# Target density among crystals of two elements

Among 12 crystals of two elements, we search for one with a density of 4.02 g/cm³, within 0.30 g/cm³. Candidates are calculated one at a time with PBE in VASP. Each candidate's mean atomic mass is already available, as listed below.

| candidate | mean atomic mass (u) |
|---|---|
| Li5C (P-6m2) | 7.8 |
| ScAl3 (P6/mmm) | 31.5 |
| AlGa (rock salt) | 48.4 |
| TaC2 (I4/mmm) | 68.3 |
| BP (Cmcm) | 20.9 |
| Zn3Bi2 (Pm-3m) | 122.8 |
| ReSb2 (P4/mmm) | 143.2 |
| SrLi3 (Pmmm) | 27.1 |
| CuI2 (fluorite) | 105.8 |
| NaF (Pm-3n) | 21.0 |
| Be3S5 (P-43m) | 23.4 |
| CoSn (P6_3/mmc) | 88.8 |

The choice is guided by earlier results for crystals of two elements: where the mean atomic mass is higher, the density is mostly higher as well.

We start with Li5C, which gives 0.83 g/cm³. Since the value falls short of the target, AlGa follows, with a higher mean atomic mass (48.4 u) and a result of 4.13 g/cm³. The result is within tolerance, and the search ends with this crystal after two runs.